### Which biaxial strain in its plane brings ZrS2 (single layer) to the wanted maximum zone-centre phonon frequency without LO shift

To find the biaxial strain in its plane at which the maximum zone-centre phonon frequency without LO shift of ZrS2 (single layer) comes to 359.19 cm⁻¹ (within 0.60 cm⁻¹), I did a series of PBEsol calculations with VASP 6.6.1. Keep in mind that the calculations can only be done at -1.5, 0, +1.5 and +3 %.

The first run, at +1.5 %, gave 355.47 cm⁻¹. Too low, but with only one run I couldn't tell which way to move. A second run at -1.5 % gave 363.19 cm⁻¹.

Going by a straight line through the last two points, about +0.1 % should hit the target. The nearest setting, 0 %, gave 359.18 cm⁻¹. This lands close enough to the target of 359.19 cm⁻¹, and the search ended after three runs.